**Candidate crystals that contain scandium for a prescribed maximum zone-centre phonon frequency without LO shift**

Out of 12 crystals that contain scandium, one is sought whose maximum zone-centre phonon frequency without LO shift equals 482.68 cm⁻¹ within 20.00 cm⁻¹. The maximum zone-centre phonon frequency without LO shift is computed candidate by candidate with PBEsol in GPAW.

For each candidate, earlier calculations provide the mean nearest-neighbour distance. They are summarised below.

| candidate | structure | mean nearest-neighbour distance (Å) |
|---|---|---|
| Mg2ScCuS4 | I-42m | 2.3620 |
| ScGaAg2 | Heusler | 2.8117 |
| RbScS2 | R-3m | 2.7545 |
| ScGeSe2I | I-4m2 | 2.6656 |
| Cs2ScCuCl6 | P-3m1 | 2.7071 |
| LiSc2Ru | Heusler | 2.7988 |
| KScTi2O6 | P4/mmm | 2.0619 |
| YMgScOs | F-43m | 2.9447 |
| ScGaCdC2 | P-4m2 | 2.3099 |
| LuScAl2O6 | P-6m2 | 2.0373 |
| Sc2AlN3 | Immm | 2.1268 |
| Sc4AlN5 | I4/m | 2.1549 |

Earlier results for crystals that contain scandium show that the mean nearest-neighbour distance and the maximum zone-centre phonon frequency without LO shift mostly move in opposite directions. This trend guides the choice of candidates. Cs2ScCuCl6 is calculated first. The result is 302.76 cm⁻¹. The result is below the target. Moving to a smaller mean nearest-neighbour distance leads to Mg2ScCuS4, whose mean nearest-neighbour distance is 2.3620 Å. The calculation gives 354.74 cm⁻¹. The target lies above this value. The next crystal should have a smaller mean nearest-neighbour distance, and Sc4AlN5, at 2.1549 Å, is chosen. Its result is 595.19 cm⁻¹. A straight line through the last two results puts the target at a mean nearest-neighbour distance of about 2.2518 Å. Of the remaining candidates, ScGaCdC2 comes nearest, with 2.3099 Å. It gives 472.21 cm⁻¹. This crystal is therefore the one sought, and the search ends.